Biaxial strain in the (0001) plane as a handle on the mean nearest-neighbour distance of SnPbP2 (R3m)

The task is to find the biaxial strain in the (0001) plane that brings the mean nearest-neighbour distance of SnPbP2 (R3m) to 2.5793 Å, within 0.0020 Å, using PET-MAD-S 1.6+D3(BJ) in UPET 0.3.1. Before guessing, remember that the setting can only be 0, +1.5, +3 and +4.5 %, because those are the runs we are able to do.

We start at 0 % and get 2.5576 Å.

Here is the reasoning. The value is too low, and stretching a crystal usually moves its atoms apart. Following that, we pick +1.5 % and get 2.5681 Å.

A straight line through the last two runs hits the target at about +3.1 %. The nearest available setting is +3 %, and there we get 2.5786 Å.

Here the result is inside the tolerance, and the search is done after three runs.